For TaW2Mo3 (Pm), we searched for the strain along [100] under uniaxial stress yielding a uniaxial stress of -5.06 GPa within 0.50 GPa, with each run calculated at the PBEsol level in VASP. Runs can be carried out only at -1.5, -0.75, +0.75 and +1.5 %, with no intermediate settings.

The search starts at +1.5 % with a result of 4.25 GPa. So far the value is too high. It is known that more stretching needs more tensile stress, and the search therefore continues with +0.75 %, for which we obtain 2.17 GPa. The linear estimate based on the last two runs is about -1.86 %, and the closest setting that can be used, -1.5 %, gives -4.84 GPa. The target is met at -1.5 %, where we obtain -4.84 GPa, after a total of three runs.